Target: a minimum direct gap of 3.49 eV for Ca2LiLaTi4O12 (I4/mmm), within 0.01 eV. Setting varied: pressure. Method: HSE06 in VASP. Structure relaxation was done with LDA prior to the calculations listed here. The data set covers 0, 4, 8 and 16 GPa and no other settings.

First run: at 0 GPa, 3.45 eV. At the end setting of the first run, the value was too low. So the search can only move one way. 4 GPa comes next, with a result of 3.49 eV. This is close enough to 3.49 eV. The search is complete.